Cr4AlCuS8 (F-43m): finding the pressure that gives the wanted maximum atomic spin moment

For Cr4AlCuS8 (F-43m), which pressure gives a maximum atomic spin moment of 2.64 μB? A result within 0.01 μB counts. We find out with PBEsol in GPAW 26.7.0. Pick from 0, 4, 8 and 12 GPa. Those are the only settings we can run.

The first try is at 0 GPa, and it gives 2.68 μB. The first run sat at one end of the settings, and the value was too high. There is nowhere to go but the other way. So the next run uses 8 GPa, which gives 2.61 μB. Using a straight line through the last two runs, we expect the target near 4.6 GPa. The closest setting is 4 GPa, and it gives 2.64 μB. The search ends here, after three runs, since this result meets the target within the tolerance.